We want the shear strain between [001] and [100] at which YScInN3 (Imm2) has a maximum zone-centre phonon frequency without LO shift of 547.19 cm⁻¹, give or take 2.00 cm⁻¹. The runs below use PBEsol in VASP. The settings available are 0, +1.8, +3.6 and +5.4 %. No other values can be run.

I started at 0 %, which gives 531.31 cm⁻¹. The first run already used the setting at the end of the range, and the value came out too low. That leaves only the settings on one side to try, so the next run was +1.8 %. It gave 535.68 cm⁻¹. From the last two results, a straight line hits the target at roughly +6.5 %. The nearest setting, +5.4 %, gives 564.25 cm⁻¹. The linear estimate through the last two runs is about +3.3 %. Running the nearest setting, +3.6 %, gives 547.43 cm⁻¹. The result is within the tolerance around the target, which ends the search after four runs.